Using MS2 in GPAW, I searched for the number of layers at which GaSe (P-6m2) has an electron affinity of 3.74 eV, within 0.01 eV. The crystal structures had been relaxed with PBE+D3(BJ) before these calculations. As for the grid, it covers 1, 2, 3 and 4 layers and nothing in between, since no other settings could be run.

The first run, at 4 layers, gives 3.84 eV. With the first run at the end of the range already too high, the search could only move one way. Running 3 layers gave 3.83 eV.

Right direction, not far enough. Going further to 2 layers gives 3.73 eV. That matches 3.74 eV within tolerance, so the search is done.

For reference, this table lists every run from the steps above, in order.

```
layers,electron affinity (eV)
4,3.84
3,3.83
2,3.73
```